Matching a set minimum direct gap among crystals that contain zinc

Using PW91 in ABINIT 10.8.3, candidates from 13 crystals that contain zinc are calculated one after another until one has a minimum direct gap of 0.77 eV, within 0.04 eV. Structures were relaxed beforehand with PBEsol. The mean atomic mass of each candidate is already known:

```
candidate          mean atomic mass (u)
Mg2ZnCdTe4 (P3m1)                    92
ZnS (R3m)                            49
ZnPbTe2 (P-4m2)                     132
ZnIn4CdO8 (F-43m)                    55
MgZnTe2 (P-4m2)                      86
Mg2ZnCdSe4 (P3m1)                    68
ZnSnO3 (R3c)                         46
ZnS (zinc blende)                    49
MgZn2CdSe4 (Cm)                      73
ZnCdTe2 (R3m)                       108
MgZn2CdTe4 (Cm)                      97
ZnS (NiAs type)                      49
Mg2ZnCdS4 (P3m1)                     44
```

Earlier results for crystals that contain zinc show that those with a higher mean atomic mass mostly have a smaller minimum direct gap. This guides the choice here. First: MgZn2CdSe4, with a minimum direct gap of 1.27 eV. Too high. Next comes ZnCdTe2, with a higher mean atomic mass of 108 u, giving 0.77 eV. That matches the target of 0.77 eV, so this is the crystal sought. The search ends after two runs.